The task is to find, among 10 crystals that contain titanium, one with a phonon-limited resistivity at 300 K of 15 μΩ cm, give or take 1 μΩ cm. Each candidate is calculated in turn with r2SCAN in the unnamed code.

For each candidate, the Drude plasma energy comes from earlier calculations. They are listed below.

```
candidate          Drude plasma energy (eV)
TiTaC2 (R-3m)                         6.329
TiAlWMo (P4mm)                        3.079
Ti2GaMo (P4/mmm)                      4.249
TiNbN2 (Pmm2)                         3.853
TiAlW2 (P4/mmm)                       4.928
TiAlNi2 (Heusler)                     4.370
Ti2AlC (R-3m)                         3.751
MgZr2Ti (P4/mmm)                      3.508
Ti2RuMo (Heusler)                     7.166
TiAlCuW (F-43m)                       2.223
```

In earlier results for crystals that contain titanium, those with a higher Drude plasma energy mostly had a lower phonon-limited resistivity at 300 K. This rule shapes which candidate comes next.

Starting with TiNbN2, we get 36 μΩ cm. This is above the target. A candidate with a higher Drude plasma energy should help, and TiAlW2 has one, at 4.928 eV. Its result is 17 μΩ cm. The result is too high. The next pick is TiTaC2, with a higher Drude plasma energy of 6.329 eV. It returns 16 μΩ cm. This crystal matches 15 μΩ cm closely enough. The search is over.